For Pb6TeSe2S3 (C2/m), we search for the share of Pb replaced by Sn that gives a lattice parameter a of 13.852 Å within 0.010 Å. The calculations use PBEsol in VASP 6.6.1. The available settings are 0, 33.3, 66.7, 83.3 and 100 %, and no others.

A first calculation at 83.3 % gives 13.823 Å. The result falls short of the target, but one run alone does not indicate the direction. A second run at 66.7 % gives 13.856 Å. This lies within the tolerance of the target, so the search ends. By interpolation, we estimate that exactly 13.852 Å lies at about 68.7 %.